For ZnS (zinc blende), we want a gap between filled and empty levels of 2.747 eV (within 0.070 eV) and ask which share of Zn replaced by Co gives it. Calculations with r2SCAN+rVV10 in the unnamed code were used to find out. The runs were limited to 0, 6.25, 12.5 and 25 %, so no other settings were available to us.

The run at 12.5 % comes out at 1.503 eV.

This is lower than we want, and we need a second point to see which way to go. At 6.25 % we get 1.892 eV.

The direction was right but the step too short. At 0 %, further along, the result is 2.704 eV.

This is close enough to 2.747 eV, and we are done after three runs.